Adjusting the biaxial strain in the (0001) plane until WP (WC type) has the wanted volume per atom

The task is to find the biaxial strain in the (0001) plane at which WP (WC type) has a volume per atom of 14.9 Å³, within 0.1 Å³. I use PBE calculations in CP2K for it. The available runs cover -3, -1.5, 0, +1.5 and +3 %, with nothing in between.

I start at -1.5 % and get 14.3 Å³. The value so far is too low. Since stretching a crystal usually gives it more volume, I move to 0 %, which gives 14.6 Å³. From the last two runs, a linear estimate gives about +1.5 %. The nearest available setting is +1.5 %, and there I get 14.9 Å³. It falls within the tolerance, which ends the search after three runs.